### Finding the biaxial strain in the (0001) plane at which VMo3S8 (P-6m2) has the wanted Sommerfeld coefficient

For VMo3S8 (P-6m2), the task is to tune the biaxial strain in the (0001) plane until the Sommerfeld coefficient is 0.978 mJ/(K²·mol of atoms), within 0.006 mJ/(K²·mol of atoms). Each setting is calculated with PBEsol+DMFT in w2dynamics. We did not relax the structures with the same method. They had been relaxed with rev-vdW-DF2 before these calculations. The DMFT results are for the paramagnetic state at 600 K. The available settings are -1.5, -0.75, 0, +0.75 and +1.5 %, and any answer must come from this list.

Our first calculation was done at 0 %. It gives 0.999 mJ/(K²·mol of atoms). This is too high. A single run says nothing about which way the value moves, so we tried -0.75 % as well and got 0.978 mJ/(K²·mol of atoms). With 0.978 mJ/(K²·mol of atoms) at -0.75 %, the target is reached, and the search is complete after two runs.